Finding a crystal with a specified density among crystals of space group P-3m1

Among 13 crystals of space group P-3m1, we seek one with a density of 8.485 g/cm³ within 0.200 g/cm³. The calculations use rSCAN as implemented in VASP 6.6.1, one candidate at a time.

Each candidate is listed with its known mean atomic mass.

```
candidate	mean atomic mass (u)
SiGe	50
Be3Sb2	54
ZrPdTe4	118
Ti3Nb3Al2C4	44
MgB2C2	14
CuAu3Sn4	141
Cs2PdC2	79
Fe3Co2Ni	57
Zr2HfO6	51
Ba3Zr2HfO9	61
Al3Pd2	59
GaInCu2O4	47
Sc3AuRh2	90
```

Among crystals of space group P-3m1, those with a higher mean atomic mass mostly have a higher density, according to earlier results. The search uses this trend.

The search begins with Al3Pd2. Its density is 6.144 g/cm³. The result is too low. We therefore pick a crystal with a higher mean atomic mass: Sc3AuRh2, at 90 u. It gives 8.463 g/cm³. This lies within the tolerance, so this crystal is the one looked for.